This search goes through 17 crystals of two elements to find one whose minimum direct gap is 3.29 eV, within 0.20 eV. Candidates are run one at a time with evGW0@PBEsol in VASP. We did not relax the structures with the same method: that step was done with r2SCAN.

To guide the choice, here is the mean atomic mass of every candidate, known before the search.

| candidate | structure | mean atomic mass (u) |
|---|---|---|
| ZnSe | zinc blende | 72 |
| BP | zinc blende | 21 |
| ZnTe | wurtzite | 96 |
| SiGe | zinc blende | 50 |
| SiGe | Pmma | 50 |
| ZnTe | zinc blende | 96 |
| ZnTe | P6_422 | 96 |
| InSe | Pnnm | 97 |
| TeO3 | R-3c | 44 |
| BP | R-3m | 21 |
| SiGe | P-6m2 | 50 |
| MgO | zinc blende | 20 |
| AlSe | Pnnm | 53 |
| GaP | wurtzite | 50 |
| MgO | rock salt | 20 |
| GaSe | Pnnm | 74 |
| BP | wurtzite | 21 |

To choose the next candidate, the workflow relies on earlier results for crystals of two elements: in these, a higher mean atomic mass mostly comes with a smaller minimum direct gap.

For the first candidate, ZnTe (wurtzite), the calculation gives 2.34 eV. Since the value is too low, we pick GaSe, whose mean atomic mass is lower at 74 u. The calculation gives 2.49 eV. The result is below the target. We move to a crystal with a lower mean atomic mass, AlSe at 53 u, and obtain 2.55 eV. The target lies above this result, so the search continues with TeO3, which has a lower mean atomic mass of 44 u. It yields 3.35 eV. This crystal therefore meets the target of 3.29 eV, and the search is complete after four runs.